The goal is a surface energy of 0.81 J/m², within 0.05 J/m², among 12 films with (11-20) faces. The candidates are calculated one by one with MACE-MPA-0+D3(BJ) in MACE. We start from the mean nearest-neighbour distance of each candidate, which earlier calculations provide, as shown in the following table.

| candidate | crystal structure | film | mean nearest-neighbour distance (Å) |
|---|---|---|---|
| AlInO3(11-20) | R3c | 10.3 Å | 1.919 |
| MnCdSe2(11-20) | R3m | 4.3 Å | 2.515 |
| MgZnO2(11-20) | P3m1 | 6.5 Å | 1.927 |
| NaBiS2(11-20) | R-3m | 4.0 Å | 2.587 |
| GaIn4As5(11-20) | R3m | 6.4 Å | 2.574 |
| ScAlGaN3(11-20) | P3m1 | 4.8 Å | 1.886 |
| CdHgTeSe(11-20) | R3m | 9.1 Å | 2.686 |
| Al4GaSb5(11-20) | R3m | 4.3 Å | 2.642 |
| InAs(11-20) | wurtzite | 6.5 Å | 2.631 |
| BeSnAs2(11-20) | R3m | 8.0 Å | 2.351 |
| LaYO3(11-20) | P3m1 | 5.7 Å | 2.239 |
| ScInN2(11-20) | P3m1 | 5.3 Å | 2.046 |

Among films with (11-20) faces, a larger mean nearest-neighbour distance has mostly gone together with a lower surface energy in earlier results. We use this to choose the next candidate. A first calculation for CdHgTeSe(11-20) gives a surface energy of 0.30 J/m². Below target. A candidate with a smaller mean nearest-neighbour distance is taken: BeSnAs2(11-20), mean nearest-neighbour distance = 2.351 Å, giving 0.80 J/m². Since the result agrees with the target value, 0.81 J/m², within the tolerance, this is the crystal we wanted.